## A target band gap among crystals that contain phosphorus

Using GPAW 26.7.0 and LDA+SOC, the band gap of 11 crystals that contain phosphorus is calculated one candidate at a time until a value of 1.64 eV within 0.06 eV is found. Before these calculations, the structures were relaxed with PBE. Known values of mean atomic mass for all candidates are given in the following table.

| candidate | structure | mean atomic mass (u) |
|---|---|---|
| Ga3As2P | P3m1 | 65.0 |
| TaReMo2P4 | Pmm2 | 85.4 |
| Al2Ga2SbAs2P | Cm | 62.0 |
| Al4SbAs2P | Amm2 | 51.3 |
| InP | zinc blende | 72.9 |
| TaWMo2P4 | Pmm2 | 85.1 |
| GaInAsP | P3m1 | 72.6 |
| Al2GaP3 | Cm | 36.1 |
| B4Sb3P | P-43m | 54.9 |
| Al4AsP3 | P-4m2 | 34.5 |
| Al2GaP3 | Cmc2_1 | 36.1 |

Earlier results for crystals that contain phosphorus show that those with a higher mean atomic mass mostly have a smaller band gap. For crystals that contain phosphorus, this is used to guide the choice.

Calculation of the first candidate, TaWMo2P4, yields 0.00 eV. With the result too low, Al2GaP3 (Cmc2_1) is calculated next, as its mean atomic mass of 36.1 u is lower. The value obtained is 1.63 eV. This is the crystal that was looked for. The search is concluded after two runs.